# Finding the biaxial strain in the (001) plane at which In2Ge2O7 (Fd-3m) reaches a given minimum direct gap

At which biaxial strain in the (001) plane does In2Ge2O7 (Fd-3m) have a minimum direct gap of 2.844 eV, within 0.040 eV? The calculations below, done with HSE06@PBE in GPAW 26.7.0, answer this. These values rest on structures relaxed with r2SCAN. The setup allows runs at 0, +1.2, +2.4 and +3.6 % and at no other settings.

The first setting is 0 %. The result is 3.080 eV. With the first run at the limit of the range giving a value that was too high, every remaining setting lies on one side of it. Next in line was +2.4 %, which gave 2.565 eV. The last two runs give a linear estimate of about +1.1 %. The next run is at +1.2 %, the nearest setting, and gives 2.826 eV. This meets the target of 2.844 eV within the tolerance, and the search stops after three runs.